Here the question is which of 12 crystals that contain indium gives a longitudinal speed of sound of 3.71 km/s. A deviation of 0.20 km/s is allowed. The longitudinal speed of sound is calculated candidate by candidate, using PET-OMAD-S in UPET. For each candidate, the volume per atom has already been calculated. The values are collected below.

| candidate | volume per atom (Å³) |
|---|---|
| InAu2 (I4/mmm) | 18.7 |
| ScInSi2O7 (C2) | 11.8 |
| Sc5In2N7 (Immm) | 11.5 |
| Al2In2SbP3 (Amm2) | 24.8 |
| AlGaIn4As6 (Cm) | 26.3 |
| Li2In2Te3S (C2) | 29.5 |
| ScInN2 (C2/m) | 11.9 |
| InAg (P6/mmm) | 22.1 |
| Y9Sc2InN12 (C2/m) | 13.6 |
| AlIn2Sb2P (Cm) | 29.1 |
| LaIn3 (Cu3Au type) | 26.0 |
| HfInCu2 (Heusler) | 15.8 |

Earlier results for crystals that contain indium show a trend. Those with a larger volume per atom mostly have a lower longitudinal speed of sound. This guides the choice.

1. The search begins with Y9Sc2InN12. The longitudinal speed of sound is 7.36 km/s.
2. The result is above the target. A crystal with a larger volume per atom is needed. AlGaIn4As6 has a volume per atom of 26.3 Å³, and it gives 4.21 km/s.
3. The last two results define a straight line. That line meets the target at a volume per atom near 28.3 Å³. So AlIn2Sb2P is next, at 29.1 Å³. It yields 4.04 km/s.
4. Too high. The next candidate needs a larger volume per atom. That is Li2In2Te3S, at 29.5 Å³. Its result is 3.08 km/s.

In all, four runs were made. None of them gave the wanted crystal. By the rule that guided the search, its volume per atom should be between 29.1 Å³ and 29.5 Å³. No untried candidate has a volume per atom in that range. The closest value, 4.04 km/s, was found for AlIn2Sb2P.